**Finding the strain along [0001] under uniaxial stress that gives GeSn (wurtzite) a target volume per atom**

Runs with LDA in CP2K 2026.2 are used to find the strain along [0001] under uniaxial stress at which the volume per atom of GeSn (wurtzite) equals 26.973 Å³ within 0.040 Å³. Calculations are available only at the following settings: -2.4, -1.2, 0, +1.2 and +2.4 %.

The search begins at 0 %, with a result of 27.219 Å³. The value so far is too high. Since stretching a crystal usually gives it more volume, the next run moves to -2.4 %, which gives 26.780 Å³. The last two runs, joined by a straight line, point to about -1.3 %. The run at -1.2 %, the nearest setting, gives 26.998 Å³. With this value inside the tolerance, no further runs are needed.

For reference, the runs are repeated below in the sequence in which they were performed.

```
strain (%)  volume per atom (Å³)
0                         27.219
-2.4                      26.780
-1.2                      26.998
```